Screening crystals that contain germanium by density

The task is to find which of 15 crystals that contain germanium has a density of 6.007 g/cm³, to within 0.200 g/cm³. We work through the candidates one by one. The calculations use PBEsol+U in VASP 6.6.1.

The following table lists the mean atomic mass of the candidates, which is already known.

```
candidate   structure  mean atomic mass (u)
ZnCu2GeTe4        I-4                  96.9
Si3GeO8          P2/m                  23.7
ZrHfTiGeO8       P222                  43.2
HfSi2GeO8        Immm                  36.3
SiGeO4          F-43m                  27.5
SiGeO4           Cmmm                  27.5
CuGeO2         P4/nmm                  42.0
Cu2GeO4         I-42m                  37.7
TiGeO4           Cmmm                  30.7
GeO2            Fd-3m                  34.9
Zn2SiGeP4         I-4                  44.4
Hf3GeO8          P2/m                  61.3
GeSnO4           Cmmm                  42.6
Cd2GeO4         I-42d                  51.6
Mg2SiGeP4         I-4                  34.2
```

The choice was guided by earlier results for crystals that contain germanium. In that group, those with a higher mean atomic mass mostly have a higher density. Our first candidate is SiGeO4 (F-43m), with a calculated density of 2.364 g/cm³. That value is too low. We move to a higher mean atomic mass and take Hf3GeO8, whose mean atomic mass is 61.3 u. The result is 8.732 g/cm³. A straight line through the last two results puts the target at a mean atomic mass of about 46.8 u. Of the crystals left, Zn2SiGeP4 comes closest, at 44.4 u. It gives 3.862 g/cm³. Fitting a straight line to the last two results, we expect the target at a mean atomic mass of about 51.8 u. The best match left is Cd2GeO4, with 51.6 u. This gives 5.962 g/cm³. That matches the target of 6.007 g/cm³ within the tolerance. The search ends with this crystal.